Biaxial strain in the (111) plane needed to reach a target volume per atom in Ni3Pt (Cu3Au type)

For Ni3Pt (Cu3Au type), the question is which biaxial strain in the (111) plane gives a volume per atom of 11.68 Å³, within 0.02 Å³. Calculations with PBEsol, run in GPAW, are used to answer it. Keep in mind that runs exist only for -1, 0, +1 and +2 %, so the answer must be one of these settings.

The first run, at −1 %, gives 11.54 Å³.

Because stretching a crystal usually gives it more volume, a result that is too low tells us which side to search on. The next run uses +1 % and gives 11.85 Å³.

A linear estimate from the last two results puts the target near −0.1 %. We run the closest available setting, 0 %, and obtain 11.69 Å³.

This is close enough to 11.68 Å³ to stop, after three runs in total.